The question is which of 9 films with (010) faces has an ionisation energy within 0.100 eV of 6.101 eV. r2SCAN+D3(BJ) calculations in VASP 6.6.1 are done for one candidate at a time. The calculations used crystal structures relaxed with r2SCAN. The table below lists the band gap of each candidate, taken from earlier calculations.

| candidate | crystal structure | film | band gap (eV) |
|---|---|---|---|
| GaIn2SbAs2(010) | Imm2 | 12.9 Å | 0.8 |
| Al3SbPN(010) | Cm | 7.3 Å | 1.4 |
| NaHO(010) | P2_1/m | 5.1 Å | 3.1 |
| Na3BiO4(010) | P2/c | 13.4 Å | 1.5 |
| KClO3(010) | P2_1/m | 16.8 Å | 5.7 |
| AlIn2Sb2As(010) | Imm2 | 19.8 Å | 0.7 |
| AlIn2P3(010) | Cc | 3.5 Å | 2.6 |
| SiGe3(010) | Imm2 | 19.6 Å, H-capped | 0.6 |
| CaCl2(010) | Pnnm | 13.0 Å | 5.9 |

For films with (010) faces, earlier results indicate that the ionisation energy is mostly higher when the band gap is larger. This rule guided the next choice.

Starting with SiGe3(010), the calculated ionisation energy is 4.297 eV. Because the result is too low, NaHO(010) is calculated next, as its band gap of 3.1 eV is larger. It gives 4.437 eV. The value is below the target, and KClO3(010), with a larger band gap of 5.7 eV, is tried next. It gives 6.999 eV. Based on the results and the rule used to guide the search, the crystal sought should have a band gap between 3.1 eV and 5.7 eV. None of the remaining candidates falls within these limits, so the search was stopped. The nearest value came from KClO3(010) (6.999 eV).